Finding the biaxial strain in the (001) plane that gives YSc2InN4 (P2/m) a chosen volume per atom

The question is this. At which biaxial strain in the (001) plane does the volume per atom of YSc2InN4 (P2/m) reach 12.75 Å³, within 0.03 Å³? We answer it with calculations using PBEsol in VASP. Only a fixed set of settings can be run: 0, +1.2, +2.4 and +3.6 %.

We start at 0 %. The result is 12.32 Å³. Here the result is too low. Since stretching a crystal usually gives it more volume, we can tell where to look rather than guess. The next run uses +1.2 %, and it yields 12.54 Å³. The last two runs define a straight line. It meets the target at about +2.3 %, so we take the nearest setting, +2.4 %. The result is 12.77 Å³. That value is near enough to the target, so we stop after three runs.